We searched among 15 crystals of three elements for one with a density of 6.7 g/cm³, within 0.2 g/cm³, calculating the density of one candidate at a time with PBEsol in VASP. Before any runs were made, the mean atomic mass of every candidate was available, and the table listed it.

```
candidate	structure	mean atomic mass (u)
BaSiO3	Amm2	42.7
TbYGa4	P6/mmm	87.8
KAg3Se2	C2/m	86.8
LiBS2	I-42d	20.5
Ag3BiSe4	C2/m	106.1
MgCu3O4	Pm-3m	34.9
YTeO	Cmce	77.5
Mg4CdO5	Cm	29.0
BaAl2C2	P-3m1	43.1
Cd3PdN	Pm-3m	91.5
Fe2AsBr	P-6m2	66.6
ZrTiNi2	Heusler	64.1
MgZnO2	Fd-3m	30.4
Fe3PdPt	P4mm	93.8
Al3InAs4	Cc	61.9
```

Earlier data on crystals of three elements showed a higher mean atomic mass mostly paired with a higher density. The next candidate was chosen with this in mind.

The search started with MgZnO2. Its density was 5.3 g/cm³. The last value fell short of the target, so BaAl2C2, with its higher mean atomic mass of 43.1 u, was calculated next, giving 4.8 g/cm³. The rule of thumb failed for BaAl2C2, whose result moved away from the target. Since mean atomic mass evidently did not settle the matter alone, we carried on. Since the value was below the target, the search moved to a higher mean atomic mass with Fe2AsBr, at 66.6 u, which gave 6.7 g/cm³. This crystal met the target within the tolerance, and the search ended after three runs.